### Finding the biaxial strain in the (001) plane at which ZrTiSi4 (Amm2) reaches a set density

Calculations with PBEsol in the unnamed code determine at which biaxial strain in the (001) plane the density of ZrTiSi4 (Amm2) reaches 4.530 g/cm³, to within 0.010 g/cm³. The accessible settings are limited to -1.2, 0, +1.2 and +2.4 %.

At +2.4 %, the first run yields 4.465 g/cm³.

The value so far is too low. Since stretching a crystal usually lowers its density, the next run uses 0 %, which gives 4.601 g/cm³.

Drawing a straight line through the last two points puts the target near +1.3 %. At +1.2 %, the nearest available setting, the value is 4.532 g/cm³.

This matches the target within the tolerance. The search ends here, after three runs.